A search among films with (010) faces for a chosen ionisation energy

In this section I look among 10 films with (010) faces for one whose ionisation energy is 5.305 eV, to within 0.060 eV. Each candidate was calculated in turn with HSE06, using VASP. The geometries come from an earlier relaxation with PBEsol. I begin with the band gap of the candidates, known from earlier calculations and given in the table below.

| candidate | crystal structure | film | band gap (eV) |
|---|---|---|---|
| HfSnS3(010) | Pnma | 5.5 Å | 2.39 |
| Al3InBi3As(010) | Cm | 11.1 Å | 0.77 |
| CdHg2Te3(010) | – | 14 Å, Te at the surface | 1.27 |
| AlIn2Sb2P(010) | Imm2 | 4.4 Å | 1.29 |
| AlGa2Sb2As(010) | Imm2 | 4.2 Å | 1.77 |
| Sc2Ge2Te3Se2(010) | Cm | 8.5 Å | 1.64 |
| AlGa2SbAs2(010) | Imm2 | 8.3 Å | 1.41 |
| Pb3TeSe2(010) | P2_1/m | 8.8 Å | 1.45 |
| AlAgSeS(010) | Cc | 12.2 Å | 2.75 |
| Sc2GeTe3Se(010) | Imm2 | 8.7 Å | 0.87 |

Among films with (010) faces, a larger band gap has mostly gone together with a higher ionisation energy in earlier results, and I let this guide my choice.

For AlIn2Sb2P(010), the first candidate, I obtain 4.936 eV.

Too low. The next choice is therefore Sc2Ge2Te3Se2(010), with a larger band gap of 1.64 eV. Its result is 5.152 eV.

A straight line through the last two results puts the target at a band gap of about 1.89 eV. Of the remaining candidates, AlGa2Sb2As(010) comes nearest, at 1.77 eV, and it gives 5.345 eV.

The search is over: this is the crystal that meets the target of 5.305 eV.